The in-plane stress of Hf2Nb2Mo2C5 (Cm) should come to -4.392 GPa, within 0.800 GPa. I searched for the biaxial strain in the (001) plane that does this, using r2SCAN in VASP 6.6.1. The calculations can only be done at -1.6, -0.8, +0.8 and +1.6 %, so those are the values to pick from.

The starting point was +1.6 %, which gave 7.253 GPa. The value so far is too high. We know that more stretching needs more tensile stress. So I tried +0.8 % next. It gives 3.750 GPa. A linear estimate from the last two runs puts the target near -1.06 %. I used -0.8 %, the closest setting available. The result was -3.983 GPa. This lies within the tolerance of the target. The search took three runs.